The task here is to find the biaxial strain in the (0001) plane at which TaNb3C4 (P-6m2) has a volume per atom of 13.61 Å³, allowing 0.04 Å³ either way. The calculations use PBE in Quantum ESPRESSO. The settings at which I am able to carry out runs are 0, +0.8, +1.6 and +2.4 %.

I start with a run at 0 % and obtain 13.19 Å³.

My result is too low at this point. Since stretching a crystal usually gives it more volume, the next setting should be +1.6 %. It gives 13.55 Å³.

Going in the same direction, I try +2.4 % next, since the last step did not go far enough. It gives 13.73 Å³.

Between the neighbouring settings +1.6 % and +2.4 % the result passes 13.61 Å³, but neither of them comes within the tolerance. Of the two, +1.6 % is closer, giving 13.55 Å³. If I draw a straight line between them, it meets the target at roughly +1.87 %.

The following table gives all of these runs in the order in which I made them.

| strain (%) | volume per atom (Å³) |
|---|---|
| 0 | 13.19 |
| 1.6 | 13.55 |
| 2.4 | 13.73 |